# Finding a crystal with the right maximum zone-centre phonon frequency without LO shift among crystals of space group Cmmm

Here there are 10 crystals of space group Cmmm, and the goal is the one whose maximum zone-centre phonon frequency without LO shift comes to 808.8 cm⁻¹, within 20.0 cm⁻¹. Each candidate is calculated separately with MACE-MPA-0, using MACE.

The earlier calculations give us the mean nearest-neighbour distance of every candidate, as the table shows:

```json
[
  {"candidate": "TiNbGe2", "mean nearest-neighbour distance (Å)": 2.6210},
  {"candidate": "GaFe5", "mean nearest-neighbour distance (Å)": 2.4879},
  {"candidate": "InSbTe2O2", "mean nearest-neighbour distance (Å)": 2.4953},
  {"candidate": "TaCrO4", "mean nearest-neighbour distance (Å)": 1.9986},
  {"candidate": "WSiGe", "mean nearest-neighbour distance (Å)": 2.6309},
  {"candidate": "BaCaAl8", "mean nearest-neighbour distance (Å)": 2.8164},
  {"candidate": "HfTi2Pb3O9", "mean nearest-neighbour distance (Å)": 2.1132},
  {"candidate": "MnFeNi6", "mean nearest-neighbour distance (Å)": 2.4919},
  {"candidate": "CrCoCl2F2", "mean nearest-neighbour distance (Å)": 2.1937},
  {"candidate": "TaW", "mean nearest-neighbour distance (Å)": 2.7907}
]
```

We lean on earlier results for crystals of space group Cmmm here, which show that those with a larger mean nearest-neighbour distance mostly have a lower maximum zone-centre phonon frequency without LO shift.

The first candidate is CrCoCl2F2, with a maximum zone-centre phonon frequency without LO shift of 361.0 cm⁻¹.

Since that is too low, TaCrO4, with a smaller mean nearest-neighbour distance of 1.9986 Å, is next. Result: 793.0 cm⁻¹.

That settles it: this crystal is the one we were looking for.